**A search over crystals of space group Pmm2 that contain copper for a given density of states near the Fermi level**

Among 10 crystals of space group Pmm2 that contain copper, one is sought with a density of states near the Fermi level of 0.67 states/eV per atom, within 0.01 states/eV per atom. Since each density of states near the Fermi level must be calculated with r2SCAN+rVV10 in VASP, the candidates are taken one by one. The calculations use structures that had previously been relaxed with PBEsol. Each candidate's mean atomic mass is available beforehand and is shown in the table.

| candidate | mean atomic mass (u) |
|---|---|
| CuAu2Sn | 144 |
| TiNbAl2Cu4 | 56 |
| Cu5AgPtRu | 90 |
| Cu3Ag3Sn2 | 94 |
| CuAg2Sn | 99 |
| CuPd2Sn | 99 |
| CoCu5AgPt | 85 |
| Co3Cu3Sn2 | 76 |
| CuAsPI | 74 |
| Cu5AgPtIr | 102 |

Among crystals of space group Pmm2 that contain copper, a higher mean atomic mass has mostly been found together with a lower density of states near the Fermi level in earlier results. The search makes use of this. Starting with CuAg2Sn, the density of states near the Fermi level is found to be 0.25 states/eV per atom. The value is below the target, which points to a lower mean atomic mass. Accordingly, CuAsPI (mean atomic mass 74 u) is calculated and gives 0.35 states/eV per atom. Since the value lies below the target, TiNbAl2Cu4 follows, with its lower mean atomic mass of 56 u. It yields 0.67 states/eV per atom. This crystal is therefore the one that was sought, and the search ends here.